For Hf3Ti2N5 (R-3m), the biaxial strain in the (0001) plane is varied until the volume per atom comes to 10.781 Å³ within 0.010 Å³. Method: MACE-MPA-0, program: MACE. Only the settings -2.4, -1.6, -0.8 and 0 % are available for calculation.

At 0 %, 10.887 Å³ is obtained.
The value so far is too high. Since stretching a crystal usually gives it more volume, the next setting was taken on the side this indicates: −0.8 %, which gave 10.788 Å³.
The result lies within the tolerance of the target, so the search was ended after two runs.